Search over biaxial strain in the (11-20) plane for the density of Fe2Ni5 (R-3m)

The aim was a density of 9.140 g/cm³ for Fe2Ni5 (R-3m), with a tolerance of 0.010 g/cm³, reached by varying the biaxial strain in the (11-20) plane. All runs were done in the unnamed code at the PBEsol level. Runs were available for -0.75, 0, +0.75 and +1.5 %, and only for these.

A first run was made at +0.75 %. It gave 8.981 g/cm³.

−0.75 % was run next and gave 9.146 g/cm³. It lay on the side indicated by physics, since stretching a crystal usually lowers its density and the value so far had been too low. The search ended here, since the result was within the tolerance.